The task here is to find the biaxial strain in the (001) plane that brings the volume per atom of Ni2Cu3AgSn2 (Pm) to 14.620 Å³, with a tolerance of 0.020 Å³. The answer comes from calculations with SevenNet-l3i5 using SevenNet 0.13.0. Calculations are available only at the following settings: -1, 0, +1 and +2 %.

We start at 0 % and obtain 14.681 Å³. The value so far is too high. Since stretching a crystal usually gives it more volume, the next setting should lie on the side this indicates, so we try -1 %. It gives 14.585 Å³. No available setting meets the target. The neighbouring settings -1 % and 0 % give results on either side of 14.620 Å³, yet both fall outside the tolerance. The nearest is -1 %, with 14.585 Å³, and linear interpolation between the two places the target at about -0.6 %.